### Density of AlInAs2 (R3m) and the pressure required for a given value

The task is to find the pressure at which AlInAs2 (R3m) has a density of 4.89 g/cm³, to within 0.02 g/cm³. The answer is sought through rSCAN calculations in VASP 6.6.1. Runs can be performed only at 0, 2, 4 and 8 GPa.

The search begins at 8 GPa, which gives 5.23 g/cm³.

The last value was too high, and pressure raises the density. Accordingly, 4 GPa is tried next and yields 5.00 g/cm³.

From the last two runs, a linear estimate puts the target at about 2.1 GPa. At 2 GPa, the nearest setting to this, the result is 4.88 g/cm³.

This falls within the tolerance of the target, so the search ends.

The runs described above are listed below in the order in which they were carried out.

```
pressure (GPa)  density (g/cm³)
8                          5.23
4                          5.00
2                          4.88
```